A search among crystals that contain silicon for a given effective hole mass

We searched among 12 crystals that contain silicon for one with an effective hole mass of 1.0 mₑ, within 0.1 mₑ, calculating the effective hole mass with WC in GPAW 26.7.0 for one candidate at a time. The candidates and their band gap, taken from earlier calculations, are summarised in the following table.

| candidate | band gap (eV) |
|---|---|
| SiSn (zinc blende) | 0.5 |
| ZrSi5C6 (P31m) | 1.2 |
| TiSiO4 (Cmmm) | 1.1 |
| SiC (zinc blende) | 1.3 |
| NbRhSi (half-Heusler) | 0.4 |
| SiO2 (rutile) | 5.2 |
| ZrSiC2 (R3m) | 1.0 |
| Si5SnC6 (P31m) | 2.3 |
| ZrSiO4 (Cmmm) | 1.5 |
| HfSiO4 (Cmmm) | 1.7 |
| SiGeO4 (P6_3) | 4.2 |
| SnSiO4 (P-4m2) | 1.5 |

Earlier results for crystals that contain silicon show that those with a larger band gap mostly also have a larger effective hole mass, and this trend guided the choice among the candidates.

The first candidate, SnSiO4, gives an effective hole mass of 1.4 mₑ. This is above the target, so we turned to a crystal with a smaller band gap, namely SiSn (0.5 eV), which gives 0.1 mₑ. A straight line through the last two results puts the target at a band gap of about 1.2 eV. Of the candidates left, ZrSi5C6 comes nearest, with 1.2 eV. It gives 1.1 mₑ. The crystal thus meets the target of 1.0 mₑ within the tolerance and is the one the search was aimed at.